This section searches 12 single layers for one with an electron affinity of 3.544 eV, within 0.060 eV, calculating one candidate at a time with revTPSS in VASP. Geometries come from an earlier relaxation with PBEsol.

The table below lists the band gap of each candidate, taken from earlier calculations.

| candidate | band gap (eV) |
|---|---|
| InSbS3 | 1.53 |
| AgBr | 1.96 |
| ScSbS3 | 1.78 |
| GaSe | 2.35 |
| CrGeTe3 | 0.26 |
| BiSbTeSe2 | 0.96 |
| YSbS3 | 1.91 |
| AlN | 3.15 |
| BiSbS3 | 1.29 |
| Al4P3N | 1.49 |
| ScBiTeSe2 | 0.90 |
| CrSnTe3 | 0.22 |

Since earlier results for single layers show a smaller electron affinity mostly where the band gap is larger, the candidates are chosen with this in mind. For YSbS3, the first candidate, the result is 4.275 eV. Since the result is too high, the next candidate has a larger band gap. AlN, with 3.15 eV, gives 2.217 eV. Linear estimate from the last two results: a band gap of about 2.35 eV. Nearest among those left is GaSe with 2.35 eV. Its result is 3.586 eV. With this crystal found, the search is complete after three runs.